This search goes through 9 films with (010) faces one at a time, calculating the electron affinity with LDA in CP2K, until one reaches 3.976 eV within 0.020 eV. Before the calculations, the structures were relaxed using PBE.

Previous calculations provide the band gap for every candidate, listed below.

\begin{tabular}{lrrr}
\hline
candidate & crystal structure & film & band gap (eV) \\
\hline
P2Te3(010) & Pnma & 3.8 Å & 1.121 \\
Zn4TeSeS2(010) & Cm & 10.1 Å & 1.774 \\
Cd5Te3Se2(010) & Cm & 6.9 Å & 1.396 \\
LaBO3(010) & P2\_1/m & 7.7 Å & 3.623 \\
MgCd3O4(010) & Cm & 7.1 Å & 1.009 \\
GaInAs2(010) & Cm & 8.4 Å & 0.849 \\
CuAsS(010) & Pnma & 5.7 Å & 0.875 \\
Si2GeC(010) & Cm & 3.4 Å & 0.819 \\
AlTlAsP(010) & Pm & 10.4 Å & 0.807 \\
\hline
\end{tabular}

The choice is guided by earlier results for films with (010) faces: in these, a larger band gap usually comes with a smaller electron affinity.

Starting with GaInAs2(010), we obtain 4.167 eV.

The value is too high, so the next candidate, P2Te3(010), has a larger band gap (1.121 eV). It yields 4.046 eV.

From the last two runs, a linear estimate points to a band gap of about 1.278 eV. Cd5Te3Se2(010), with 1.396 eV, is closest among the rest and yields 4.199 eV.

With Cd5Te3Se2(010) the result drifted away from the target, against expectation from the band gap. So the band gap is not all that counts, and we went on. To bring the value down, Zn4TeSeS2(010) (band gap 1.774 eV, so larger) is tried: 3.971 eV.

Zn4TeSeS2(010) meets the target with 3.971 eV, after four runs.